The density of crystals that contain scandium: a search for a given value

Calculations with LDA+U in VASP 6.6.1 are performed on one candidate at a time to find which of 10 crystals that contain scandium has a density of 9.4 g/cm³, within 0.2 g/cm³. The following table gives the mean atomic mass of every candidate, which is known in advance.

```
candidate   structure  mean atomic mass (u)
ScMn2BiO6          R3                    46
Sc2Ti2O7         C2/m                    27
ScPb2SbO6        Amm2                    68
ScIn3      Cu3Au type                    97
ScNbPb2O6        Amm2                    65
Sc2Ti2S7         C2/m                    37
Sc2Ti2Se7        C2/m                    67
Sc2O3           P-3m1                    28
ScVPb2O6         Amm2                    61
ScTaPb2O6        Amm2                    74
```

Earlier results for crystals that contain scandium show that those with a higher mean atomic mass mostly have a higher density. This trend was used to guide the choice of candidates. Calculation of ScVPb2O6 as the first candidate yields 7.8 g/cm³. The value is too low, and ScTaPb2O6, having a higher mean atomic mass of 74 u, is therefore examined. It gives 9.3 g/cm³. At 9.3 g/cm³, ScTaPb2O6 lies within the tolerance, and two runs were required to find it.